This section describes a search among 17 crystals that contain nitrogen for one whose effective electron mass equals 0.34 mₑ, within 0.02 mₑ. Each candidate is calculated individually with PBE in GPAW. The geometries were taken from an earlier relaxation carried out with PBEsol. The table below lists the previously calculated minimum direct gap for each of the candidates.

| candidate | minimum direct gap (eV) |
|---|---|
| InBN2 (P-4m2) | 0.882 |
| Al5GaN6 (P3m1) | 3.557 |
| AlNO4 (P2_1) | 5.785 |
| AlGaInN3 (Cmc2_1) | 1.463 |
| Ge2N2O (Imm2) | 3.160 |
| Al7BN8 (P3m1) | 4.069 |
| ZnSiN2 (R-3m) | 2.865 |
| AlGa2BN4 (Pm) | 2.602 |
| Y3AlGa2N6 (Cm) | 1.994 |
| Li2CN2 (I4/mmm) | 5.033 |
| MgScGaSnN4 (Pm) | 1.302 |
| HfGe2N4 (Pm) | 1.734 |
| YSc2Al3N6 (C2/m) | 0.727 |
| Li2GeN2 (I4/mmm) | 2.360 |
| ZnGeN2 (R-3m) | 1.107 |
| Sc2AlGa3N6 (P3m1) | 1.923 |
| Ge3N4 (I-43d) | 1.984 |

Earlier results for crystals that contain nitrogen show that those with a larger minimum direct gap mostly have a larger effective electron mass. This relation is used to guide the choice of candidates. Starting with YSc2Al3N6, the result obtained is 0.25 mₑ. As the result is too low, a candidate with a larger minimum direct gap is taken next. For AlGaInN3 (1.463 eV), the calculation gives 0.18 mₑ. The outcome for AlGaInN3 runs against the rule of thumb, as it moves away from the target. The minimum direct gap is therefore not a complete guide, and further candidates are considered. Since the result falls short of the target, the next candidate should have a larger minimum direct gap. AlGa2BN4, at 2.602 eV, is selected and yields 0.36 mₑ. This is the crystal that was sought, and the search concludes here.